The task is to find the strain along the line at right angles to a shortest lattice vector under uniaxial stress at which WMoS4 (single layer) has a band gap of 1.758 eV, to within 0.020 eV. I use PBE in GPAW 26.7.0 for the runs. Before these calculations, I relaxed the crystal structures with r2SCAN. The workflow only runs at a fixed set of settings, so I can choose among -2, -1, 0, +1 and +2 % and no other values.

The run at -1 % comes first and gives 1.685 eV.

Since the result is too low and one point does not show the direction, I add a run at +1 %. It yields 1.513 eV.

Drawing a straight line through the last two points, I expect the target at about -1.8 %. The run at -2 %, the nearest setting, gives 1.770 eV.

This result is close enough to the target of 1.758 eV, and I end the search after three runs.